Adjusting the density of Cs2O (R-3m) by pressure

We want to find the pressure at which the density of Cs2O (R-3m) comes to 5.036 g/cm³, to within 0.030 g/cm³, and use r2SCAN calculations in GPAW for this purpose. The calculations can only be run at the following settings: 0, 0.5, 1 and 1.5 GPa.

A first calculation at 0 GPa yields 4.544 g/cm³. As pressure raises the density, and the present value is too low, the search moves towards 0.5 GPa. With this setting we obtain 4.773 g/cm³. The linear estimate from the last two runs is about 1.07 GPa. The nearest available setting is 1 GPa, and there the value is 4.922 g/cm³. A straight line through the last two runs reaches the target at about 1.38 GPa. The nearest setting available is 1.5 GPa, which gives 5.051 g/cm³. This agrees with the target within the tolerance, which concludes the search.